The question here is which biaxial strain in the (110) plane gives SrTa2PbO6 (P4/mmm) a volume per atom of 13.25 Å³, within 0.01 Å³, and we settled it with PBEsol calculations in the unnamed code. The available runs are restricted to -0.75, 0, +0.75 and +1.5 %, and intermediate settings were not computed.

We started at 0 %, which gives 13.08 Å³. So far the result is too low. Because stretching a crystal usually gives it more volume, the search continued with +0.75 % and obtained 13.16 Å³. By a linear estimate from the last two results the target lies near +1.59 %, so the next run was at +1.5 %, the closest available, giving 13.25 Å³. The target, 13.25 Å³, is thus reached within the tolerance after three runs, and the search ends.